### Locating a crystal with a specified minimum direct gap among crystals that contain zinc

This workflow searches 12 crystals that contain zinc for a minimum direct gap of 2.059 eV, accepting results within 0.100 eV. Each candidate is calculated in turn with revPBE+D3(BJ) in Quantum ESPRESSO 7.5. Before these calculations, all structures had been relaxed with PBE.

Below, the candidates are listed together with their mean atomic mass, which is known beforehand.

```
candidate         mean atomic mass (u)
Zn4CdSe4S (R3m)                   72.2
MgZnO2 (P-6m2)                    30.4
MgZnO2 (Cmmm)                     30.4
Ca3ZnF8 (Cmmm)                    28.1
Zn2SeS (P3m1)                     60.4
MgZnSe2 (Cmmm)                    61.9
ZnSe (wurtzite)                   72.2
MgZnTe2 (Cmmm)                    86.2
ZnCd3Te4 (Cm)                    114.1
MgZn2CdS4 (Pm)                    49.5
KNaZn2F6 (Fm-3m)                  30.7
ZnCd3Se4 (Cm)                     89.8
```

Among crystals that contain zinc, a higher mean atomic mass has mostly gone with a smaller minimum direct gap in earlier results. The search uses this to decide which candidate to try. The calculation for Ca3ZnF8, the first candidate, yields a minimum direct gap of 5.354 eV. As the value exceeds the target, a crystal with a higher mean atomic mass is chosen next. This is ZnCd3Se4, at 89.8 u, and the result is 0.707 eV. Too low. The next choice is MgZnSe2, whose mean atomic mass of 61.9 u is lower, and it yields 1.898 eV. A straight line through the last two results puts the target at a mean atomic mass of about 58.1 u. Of the remaining candidates, Zn2SeS comes closest (60.4 u), and it gives 1.523 eV. Against the rule of thumb, Zn2SeS takes the value further from the target. Clearly the mean atomic mass is not all that matters, and the search goes on. As the value falls short of the target, a crystal with a lower mean atomic mass is chosen next. This is MgZn2CdS4, at 49.5 u, and the result is 2.037 eV. This is the crystal the search was looking for, so it ends here.